Which of the point defects in crystals that contain platinum has the wanted change in volume per atom

The question is which of 9 point defects in crystals that contain platinum has a change in volume per atom of −1.4 %, within 0.2 %. The change in volume per atom is calculated for one candidate at a time, with r2SCAN+D3(BJ) in VASP.

For each candidate, earlier calculations provide the distance to the site's neighbours. The table collects these values.

| candidate | crystal structure | defect | mean distance to neighbours (Å) |
|---|---|---|---|
| PtTeSe | P3m1 | Rh-doped, cell of 27 atoms | 2.57 |
| Pt5Te2Se8 | P-3m1 | Br-doped, cell of 45 atoms | 2.73 |
| Pt2SnSe6 | P-3m1 | P-doped, cell of 36 atoms | 2.39 |
| Pt3TeSe5 | P3m1 | Bi-doped, cell of 36 atoms | 2.82 |
| PtSnS4 | P-3m1 | I-doped, cell of 24 atoms | 2.73 |
| Pt2TeSe3 | P3m1 | 8.33% I | 2.74 |
| Pt3Te2Se2S2 | P3m1 | As-doped, cell of 36 atoms | 2.52 |
| PtSnSe3S | P3m1 | Br-doped, cell of 24 atoms | 2.88 |
| Pt3Se4S2 | P3m1 | Sb-doped, cell of 36 atoms | 2.64 |

Earlier results for point defects in crystals that contain platinum help here. In them, distance to the site's neighbours and change in volume per atom mostly increase together. The choice of candidate follows from this.

The first crystal tried is Rh-doped PtTeSe. The result is −0.4 %. The result is too high. The search moves to a smaller distance to the site's neighbours. The next candidate is As-doped Pt3Te2Se2S2, at 2.52 Å. It yields −1.2 %. This value is close enough to −1.4 %. The search is complete after two runs.